The formation energy of GaAl3As4 (Amm2) should come to -0.40 eV/atom, within 0.02 eV/atom. The question is which share of As replaced by Sb achieves this. Runs with r2SCAN in GPAW 26.7.0 are used to find out. Only 0, 25, 50, 75 and 100 % can be used. Other settings are not available for runs.

The opening run uses 25 %. It yields -0.47 eV/atom.
The value is too low. With only one run, the right direction is unclear. The second run, at 0 %, gives -0.59 eV/atom.
The last two runs suggest, on a straight line, a setting of about 40 %. The nearest available one is 50 %. At 50 %, the value is -0.39 eV/atom.
This lies within the tolerance. The search took three runs.